### Band gap of Al2GaN3 (I4/mmm) as a function of strain along [100] under uniaxial stress

The target is a band gap of 2.687 eV ± 0.001 eV for Al2GaN3 (I4/mmm). The required strain along [100] under uniaxial stress is found from revTPSS runs in VASP. Calculations are available only at 0, +1, +2 and +3 %.

A first calculation at 0 % yields 2.689 eV. An end setting was tried first, and its result exceeded the target. Settings on one side are left, so +2 % is run next, yielding 2.655 eV. Since the results at 0 % and +2 % enclose the target, we calculate at +1 % and obtain 2.687 eV. The result lies within tolerance, so the search stops after three runs.